The search covers 11 crystals of four elements, looking for a minimum direct gap of 0.42 eV within 0.10 eV. I calculated the minimum direct gap for one candidate at a time, with r2SCAN in GPAW 26.7.0. The table below lists the volume per atom for each candidate, as known from earlier calculations.

| candidate | structure | volume per atom (Å³) |
|---|---|---|
| LuYAl2O6 | R32 | 10.032 |
| ZrPtSn2Se8 | C2/m | 26.131 |
| TiSnPb2O6 | Fm-3m | 12.841 |
| YAlIn2O6 | R3 | 12.028 |
| Zr2HfPb3Se9 | P3m1 | 29.876 |
| Ge6Sn2TeSe7 | Pm | 25.246 |
| ZrZnCu2Se4 | I-42m | 23.101 |
| NbAg3Te3Se | R3m | 32.144 |
| GaIn2AsP2 | Imm2 | 24.680 |
| Zn2CdHgS4 | Cm | 22.454 |
| MgCd2TeO6 | Fm-3m | 11.593 |

Earlier results for crystals of four elements show that those with a larger volume per atom mostly have a smaller minimum direct gap. That gives a sensible way to choose which candidate to try. The first candidate is Zn2CdHgS4, and its minimum direct gap comes out at 1.32 eV. The result is above the target. I therefore moved to a crystal with a larger volume per atom, namely ZrPtSn2Se8 (26.131 Å³), which gives 0.45 eV. This crystal is the answer, since its result is within the tolerance of the target.